## Screening sheets that contain selenium by energy above the bulk

Which of 12 sheets that contain selenium reaches an energy above the bulk of 0.43 J/m², within 0.01 J/m²? We answer by computing candidates in turn with r2SCAN+D3(BJ) in GPAW. Known values of the layer spacing, from earlier calculations, are listed for each candidate in the table.

| candidate | form | layer spacing (Å) |
|---|---|---|
| HfPtTeSe3 | 2 layers | 6.1834 |
| WSe2 | 2 layers | 6.5469 |
| SnSe2 | 4 layers | 6.2368 |
| VSe2 | 3 layers | 6.1989 |
| Bi2Se3 | 2 layers | 9.8111 |
| TiSe2 | 4 layers | 6.0696 |
| Ga2SeS | 4 layers | 7.8899 |
| CdSnTeSe | 2 layers | 8.1998 |
| BiSbSe3 | 3 layers | 9.7308 |
| TiPtTeSe3 | 2 layers | 6.1189 |
| HfPt3Te4Se4 | 2 layers | 5.9353 |
| TaMoSe4 | 2 layers | 6.3891 |

The choice of candidates follows a trend in earlier results for sheets that contain selenium. There, a larger layer spacing mostly comes with a lower energy above the bulk.

SnSe2 is calculated first. The result is 0.31 J/m².

The result undershoots. A smaller layer spacing should help, so we take HfPt3Te4Se4 (5.9353 Å). It returns 0.47 J/m².

We draw a straight line through the last two results. It places the target near a layer spacing of 6.0107 Å. The nearest remaining candidate, TiSe2 at 6.0696 Å, gives 0.44 J/m².

This crystal is therefore the one sought, and the search ends.